For Ti (hcp), the distance to the site's neighbours should come to 3.0323 Å, within 0.0010 Å. Calculations with PBEsol in the unnamed code determine the share of Ti replaced by Sr needed. Calculations are available only at the following settings: 0, 2.08, 3.12 and 5.56 %.

We start at 0 % and obtain 2.8711 Å.

Starting at an extreme setting gave a value below the target. The remaining candidates therefore all lie on one side, and 2.08 % is tried next. The result is 3.0140 Å.

Moving further in the same direction, to 5.56 %, gives 3.0325 Å.

Here the result meets the tolerance, and the search ends.

Interpolating between the runs puts the exact value of 3.0323 Å at about 5.52 %.